Exercise: which of 13 crystals that contain gallium has an elastic constant C13 of 76.0 GPa, within 3.0 GPa? The elastic constant C13 is calculated one candidate at a time with PET-OMAD-S in UPET. From earlier calculations, the candidates have the following formation energy:

```
candidate,formation energy (eV/atom)
Y4AlGaN6 (P-3m1),-1.38
GaB3As2N2 (P3m1),-0.05
SrGaSb (R3),-0.48
AlGaIn2S6 (R3),-0.68
GaAlSb2 (P3m1),-0.12
Al2Ga2SbAs3 (P-4m2),-0.27
LaGa3Pt (I4mm),-0.84
Al2Ga3InN6 (R3),-0.79
Y3Sc2GaN6 (P3m1),-1.60
Ga7Sb3As4 (R3),-0.22
GaIn2AsP2 (I-4m2),-0.24
Al2GaSb3 (P3m1),-0.12
GaIn4Sb5 (R3m),-0.07
```

Earlier results for crystals that contain gallium show that those with a higher formation energy mostly have a lower elastic constant C13. This guides the choice of the next candidate.

1. We begin with GaB3As2N2 and obtain 63.0 GPa.
2. The result falls short of the target. We therefore choose Al2Ga2SbAs3, whose formation energy is lower (-0.27 eV/atom), and obtain 44.4 GPa.
3. The result for Al2Ga2SbAs3 moved away from the target, against the rule of thumb. The formation energy is therefore not the only factor. The search continues. Since the value falls short, we look for a lower formation energy and choose LaGa3Pt, with -0.84 eV/atom. Its result is 74.9 GPa.

The search therefore ends with this crystal.